Target: a volume per atom of 11.62 Å³ (within 0.02 Å³) for ZnNi2Ge (Heusler). The pressure is varied and each setting is calculated with PBEsol in VASP. The answer is limited to the computed settings, which are 0, 1.5, 3 and 6 GPa.

The search begins at 0 GPa with a result of 11.74 Å³. The value so far is too high. Since pressure lowers the volume per atom, the next run uses 3 GPa, which gives 11.56 Å³.

A linear estimate through the last two points gives about 2.0 GPa, so the next run is at 1.5 GPa. It yields 11.65 Å³. The target of 11.62 Å³ lies between the results for 1.5 GPa and 3 GPa, which are neighbouring settings, but neither result is within the tolerance. The closest is 1.5 GPa, with 11.65 Å³. A straight line between the two results reaches the target at about 2.0 GPa.